We want the mean nearest-neighbour distance of Ca3AsN (Pnma) at 2.527 Å, within 0.001 Å, and need the share of As replaced by P that gets us there. Method: PBE, program: CP2K. The available settings are limited to 0, 25, 50, 75 and 100 %, and the answer must be sought among these.

We started at 75 % and got 2.523 Å. That falls short, but one run isn't enough to pick a direction. At 50 % we get 2.529 Å. Neither 50 % nor 75 % gets within the tolerance of the target, although 2.527 Å lies between their results and the two settings are neighbours. The nearer one is 50 %, with 2.529 Å. A straight line through both results crosses 2.527 Å at about 58 %.